Calculations (PBEsol, VASP 6.6.1) are used to find at which share of Cr replaced by Mo the mean nearest-neighbour distance of Cr (bcc) equals 2.441 Å, to within 0.010 Å. Calculations can be carried out at 0, 25, 50, 75 and 100 % and at no other settings.

The first run is made at 100 %. Result: 2.712 Å. Since the first run, at the outermost setting, came out too high, the search is confined to the settings on one side of it. The next run, at 75 %, gave 2.652 Å. Since the last step fell short, the setting is moved on to 50 %, which gives 2.585 Å.

Right direction, too short a step. A run further on, at 0 %, gives 2.435 Å. The result lies within the tolerance of the target, so the search was ended after four runs. Interpolation between the runs puts the exact value of 2.441 Å at about 2.0 %.